The change in volume per atom of point defects in crystals that contain aluminium and the choice of a candidate

The aim is to find, among 11 point defects in crystals that contain aluminium, one with a change in volume per atom of 1.79 % within 0.08 %. Candidates are calculated one at a time with GFN1-xTB in tblite.

For each candidate, previous calculations provide the distance to the site's neighbours, as shown below.

```json
[
  {"candidate": "Al3GaAs3P", "crystal structure": "R3m", "defect": "In-doped, cell of 32 atoms", "mean distance to neighbours (Å)": 2.607},
  {"candidate": "Al2GaAs2P", "crystal structure": "I-4m2", "defect": "10% Se", "mean distance to neighbours (Å)": 2.548},
  {"candidate": "Al5AsP4", "crystal structure": "R3m", "defect": "Se-doped, cell of 40 atoms", "mean distance to neighbours (Å)": 2.510},
  {"candidate": "Al4In3As3P4", "crystal structure": "R3m", "defect": "Se-doped, cell of 42 atoms", "mean distance to neighbours (Å)": 2.485},
  {"candidate": "Al2Ga4As5N", "crystal structure": "Pm", "defect": "Hg-doped, cell of 24 atoms", "mean distance to neighbours (Å)": 2.611},
  {"candidate": "AlGaInP3", "crystal structure": "P3m1", "defect": "Pb-doped, cell of 24 atoms", "mean distance to neighbours (Å)": 2.665},
  {"candidate": "Al3As2P", "crystal structure": "I-4m2", "defect": "Sn-doped, cell of 30 atoms", "mean distance to neighbours (Å)": 2.697},
  {"candidate": "Al2Ga3As2P3", "crystal structure": "Cm", "defect": "16.7% Mg", "mean distance to neighbours (Å)": 2.498},
  {"candidate": "Al3Ga4As7", "crystal structure": "R3m", "defect": "Cd-doped, cell of 42 atoms", "mean distance to neighbours (Å)": 2.680},
  {"candidate": "AlGa7As8", "crystal structure": "Pm", "defect": "Te-doped, cell of 32 atoms", "mean distance to neighbours (Å)": 2.747},
  {"candidate": "Al2GaP3", "crystal structure": "Cm", "defect": "25% Zn", "mean distance to neighbours (Å)": 2.528}
]
```

Among point defects in crystals that contain aluminium, a larger distance to the site's neighbours has in earlier results mostly gone with a larger change in volume per atom. The search makes use of this.

1. First, Al2GaP3 with 25% Zn is calculated, giving 0.63 %.
2. The result falls short of the target, so the search turns to a larger distance to the site's neighbours. With Pb-doped AlGaInP3, whose distance to the site's neighbours is 2.665 Å, the value is 1.85 %.

At 1.85 %, the result for Pb-doped AlGaInP3 meets the target of 1.79 %, and the search ends after two runs.